Calculations with PBE+D3(BJ) in GPAW are used to find the strain along [1-100] under uniaxial stress at which SnSe2 (CdI2 type) attains a volume per atom of 25.253 Å³, to within 0.010 Å³. Calculations are available only at the settings -2.25, -1.5, -0.75 and 0 %.

A first calculation at 0 % yields 25.466 Å³. It is known that stretching a crystal usually gives it more volume. As the result so far is too high, the search moves to −1.5 %, where the value is 25.325 Å³.

Following a straight line through the two latest results leads to about −2.27 %. The nearest setting, −2.25 %, produces 25.251 Å³. This value lies within the tolerance of the target, so the search stops here.